Tuning the net spin moment per atom of Eu2CdHg (Heusler) by share of Eu replaced by Lu

This search finds the share of Eu replaced by Lu that brings the net spin moment per atom of Eu2CdHg (Heusler) to 3.573 μB, with a tolerance of 0.100 μB. All runs were done with PBE in FLEUR. Only the settings 0, 25, 50 and 75 % can be used here, so any value in between has to be judged from these runs.

The first run, at 75 %, gives 0.886 μB. Starting from an extreme setting, the first result was too low. Settings on that side are exhausted by definition, so we move inward to 50 %. The result there is 1.763 μB.

The last change helped but fell short. Pushing on to 25 % yields 2.641 μB. The last step went the right way but not far enough. Going further, to 0 %, gives 3.518 μB. That result is close enough to the target, and the search ends.